## Selecting from crystals of space group Pnma that contain boron a crystal with a wanted lattice parameter a

Find, among 13 crystals of space group Pnma that contain boron, one with a lattice parameter a of 6.854 Å within 0.050 Å. Each candidate is calculated in turn with PBE in VASP 6.6.1.

For each candidate, the mean atomic mass is given:

| candidate | mean atomic mass (u) |
|---|---|
| YFeB2 | 41.6 |
| BaFe4B | 61.9 |
| TmMnB2 | 61.4 |
| SrCo4B | 55.7 |
| TaCoB2 | 65.4 |
| TaNiB2 | 65.3 |
| MnB | 32.9 |
| FeB | 33.3 |
| VNiB2 | 32.8 |
| Nd2VB2 | 72.2 |
| NbNiB2 | 43.3 |
| TbDyVB2 | 78.8 |
| NbMnBC | 42.7 |

Use the trend found earlier for crystals of space group Pnma that contain boron: a higher mean atomic mass mostly means a larger lattice parameter a.

1. First, NbNiB2. Its lattice parameter a comes out as 6.047 Å.
2. This is too low, so a crystal with a higher mean atomic mass comes next: Nd2VB2, with a mean atomic mass of 72.2 u. It gives 6.866 Å.

This crystal meets the tolerance and ends the search.